Here is the search for a surface energy of 2.7 J/m², within 0.1 J/m², among 10 films that contain tungsten. Each candidate was calculated in turn with PBE in VASP. For each candidate, the mean nearest-neighbour distance is known from previous calculations:

| candidate | crystal structure | film | mean nearest-neighbour distance (Å) |
|---|---|---|---|
| WMoSi4(010) | P2_1/m | 6.8 Å | 2.56 |
| WSi2(0001) | P6_222 | 13.3 Å | 2.51 |
| BaWO4(001) | I4_1/a | 12.9 Å | 1.97 |
| IrW(001) | Pmma | 4.9 Å | 2.68 |
| NbW2(010) | Fmmm | 6.8 Å | 2.75 |
| Zr3Ru2WSi3(010) | Amm2 | 5.9 Å | 2.57 |
| NbW2Si6(100) | C2/m | 12.0 Å | 2.58 |
| Ta2W(110) | P4/mmm | 6.9 Å | 2.77 |
| TiWO4(100) | Cmmm | 10.0 Å | 1.92 |
| W2Mo5(110) | C2/m | 4.3 Å | 2.49 |

For films that contain tungsten, previous results suggest that the mean nearest-neighbour distance and the surface energy mostly rise together. Candidates with a larger mean nearest-neighbour distance should therefore have a higher surface energy, and I chose on that basis. The first candidate was BaWO4(001), and its surface energy came out as 0.3 J/m². That is too low, so the next candidate needed a larger mean nearest-neighbour distance: Ta2W(110), with 2.77 Å. It gave 2.7 J/m². That puts it within the tolerance, so I stopped the search with this crystal.